We searched 10 crystals that contain lanthanum for one with an elastic constant C11 of 333.2 GPa, within 9.0 GPa. Each candidate was calculated in turn with SevenNet-0 in SevenNet. The table below lists the volume per atom of each candidate from earlier calculations.

```
candidate    structure  volume per atom (Å³)
LaLu3S4          Pm-3m                 20.98
LaAl2FeO6       P4/mmm                 10.45
CsLaGe2O6       P4/mmm                 12.27
LaLuPCl            R3m                 24.28
LiLaSb2         P4/nmm                 26.67
La2AlGaO6          R-3                 11.66
LaLuAl2O6       P4/mmm                 10.49
CsLaPb2O6       P4/mmm                 16.15
La2Ti3AuSi4      P-4m2                 19.79
CsLaSn2O6       P4/mmm                 14.35
```

The choice of candidates followed a trend from earlier results for crystals that contain lanthanum. In these, the elastic constant C11 mostly falls as the volume per atom rises.

The first candidate is CsLaPb2O6. Its elastic constant C11 is 189.5 GPa. To raise the result, we chose LaAl2FeO6, whose volume per atom is smaller (10.45 Å³). This gives 328.6 GPa. Its value matches 333.2 GPa within the tolerance, so this crystal is the one we looked for.